Task: find which of 10 crystals that contain gallium has a minimum direct gap of 0.648 eV within 0.040 eV, calculating the minimum direct gap with r2SCAN+D4 in VASP for one candidate at a time. The crystal structures were relaxed beforehand with PBE+D3(BJ). Known mean atomic mass of each candidate:

| candidate | structure | mean atomic mass (u) |
|---|---|---|
| Ga3InSe3S | P3m1 | 74 |
| GaIn3Te2Se2 | P3m1 | 103 |
| Ga3InSe4 | P3m1 | 80 |
| GaInS2 | R3m | 62 |
| Ga4Se3S | P3m1 | 68 |
| Al2Ga2Se3S | P3m1 | 58 |
| GaSe | R3m | 74 |
| Ga2TeSe | P-3m1 | 87 |
| Ga2TeSe | P3m1 | 87 |
| GaIn3TeSe3 | P3m1 | 97 |

In earlier results for crystals that contain gallium, mean atomic masses and minimum direct gaps mostly move in opposite directions, a higher mean atomic mass going with a smaller minimum direct gap. This guides the choice.

First: GaInS2, giving 1.380 eV. Too high, hence Ga2TeSe (P-3m1), with mean atomic mass 87 u, which is higher. It gives 0.671 eV. This crystal is therefore the answer, found after two runs.